## Search over strain along [001] under uniaxial stress for a target volume per atom in RuSnPb2O6 (I4/m)

At which strain along [001] under uniaxial stress does the volume per atom of RuSnPb2O6 (I4/m) come to 13.387 Å³, within 0.007 Å³? Calculations with MACE-MPA-0 in MACE give the answer. Keep in mind that runs exist for -1.6, -0.8, 0, +0.8 and +1.6 % only.

We start at 0 %, which gives 13.344 Å³.

At this point the result is too low. It is known that stretching a crystal usually gives it more volume. The search therefore continues with +1.6 %, and the value becomes 13.409 Å³.

The last two runs, joined by a straight line, point to about +1.06 %. The nearest available setting is +0.8 %. It gives 13.375 Å³.

No setting reaches the target. The neighbouring settings +0.8 % and +1.6 % give results on either side of 13.387 Å³, but neither is within the tolerance. The closer one is +0.8 %, with 13.375 Å³. A straight line between the two results reaches 13.387 Å³ at about +1.08 %.